### Finding the biaxial strain in the (110) plane that gives GaInAg2Se4 (I-4) a target minimum direct gap

Goal: a minimum direct gap of 0.377 eV (tolerance 0.005 eV) for GaInAg2Se4 (I-4), by adjusting the biaxial strain in the (110) plane. Method: revPBE+D3 in SIESTA. I took the structures from an earlier relaxation at the PBEsol level. Only the settings -2.4, -1.2, 0, +1.2 and +2.4 % are open to me for calculations.

I started at +2.4 % and obtained 0.354 eV. Because the first result was too low at the extreme setting, only one side of the range is left to search. I took 0 % next and obtained 0.380 eV. The result lies within the tolerance of the target, so no further runs are needed. The exact target of 0.377 eV corresponds to roughly +0.28 %, interpolated between the runs.